Task: find the share of Zn replaced by Mg at which the band gap of Zn6Al3GaO12 (Cm) reaches 2.029 eV, within 0.100 eV. Each run calculates the band gap with r2SCAN+D3(BJ)-ATM in the unnamed plane-wave code. Before these calculations, each structure was relaxed with PBE. Each run must use one of the following settings: 0, 16.7, 50, 83.3 and 100 %.

A first run at 16.7 % yields 2.281 eV. The result lies above the target, and a single run gives no direction. The run at 50 % gives 2.993 eV. Drawing a straight line through the last two runs puts the target at about 5 %. The run at 0 %, nearest to it, gives 1.984 eV. This meets the target 2.029 eV within the tolerance. The search ends here, after three runs.